The question here is which thickness of a film with (110) faces sets the ionisation energy of InAgSe2 (I-42d) to 5.890 eV, within 0.006 eV, and we answer it with SCAN calculations in VASP 6.6.1. The crystal structures come from an earlier relaxation with r2SCAN. Calculations are possible at 4.3, 6.4, 8.6 and 10.7 Å and at no intermediate or further settings.

Our first run uses 4.3 Å and returns 6.128 eV. A first result above the target at the outermost setting leaves only one direction open. The search therefore turns to 8.6 Å and finds 5.877 eV.

The target falls between the results for 4.3 Å and 8.6 Å. We calculate at 6.4 Å, which lies in that interval, and obtain 5.892 eV. This is close enough to the target of 5.890 eV, which ends the search after three runs.